# Selecting from crystals of two elements by minimum direct gap

This section searches 11 crystals of two elements for one with a minimum direct gap of 2.865 eV, within 0.200 eV, calculating one candidate at a time with r2SCAN+D3(BJ) in VASP. From earlier calculations, the formation energy of every candidate is already known, as listed below.

```
candidate	formation energy (eV/atom)
MgO (rock salt)	-3.11
MgS (rock salt)	-1.77
NiO2 (CdI2 type)	-0.89
HgSe (P3_221)	-0.24
MoSe2 (P6_3/mmc)	-0.75
InSe (P-6m2)	-0.66
NbF5 (I4/m)	-3.27
Sb2O3 (Fd-3m)	-1.49
HgSe (Pnma)	-0.20
As2S3 (P2_1/c)	-0.23
PbO (Pbcm)	-1.29
```

Guiding the choice is a trend seen in earlier results for crystals of two elements: a higher formation energy mostly goes with a smaller minimum direct gap.

First comes Sb2O3, whose minimum direct gap comes out as 3.643 eV. Too high. Moving to a higher formation energy, the next choice is NiO2 (-0.89 eV/atom), which yields 1.399 eV. From a linear estimate through the last two results, the target lies near a formation energy of -1.28 eV/atom. The closest remaining candidate is PbO, at -1.29 eV/atom, which gives 2.725 eV. This is the crystal that was looked for, and the search ends here.